**Biaxial strain in the (010) plane as a control parameter for the strain normal to the plane of YTaO4 (P2_1)**

The aim was to identify the biaxial strain in the (010) plane at which YTaO4 (P2_1) has a strain normal to the plane of −0.56 %, within 0.09 %. To this end, CHGNet 0.3.0 calculations were carried out with the chgnet package. Runs can be performed only at the settings -1, -0.5, +0.5 and +1 %, and no intermediate values are accessible.

A first run at +0.5 % gave −0.36 %.

The value obtained so far was too high. Since a crystal that is stretched in a plane usually gets thinner across it, the search moved to +1 %, which gave −0.79 %. Although the target of −0.56 % is bracketed by the results for the neighbouring settings +0.5 % and +1 %, both deviate from it by more than the tolerance. The best agreement is found for +0.5 %, with −0.36 %. By linear interpolation, the target would be reached at roughly +0.73 %.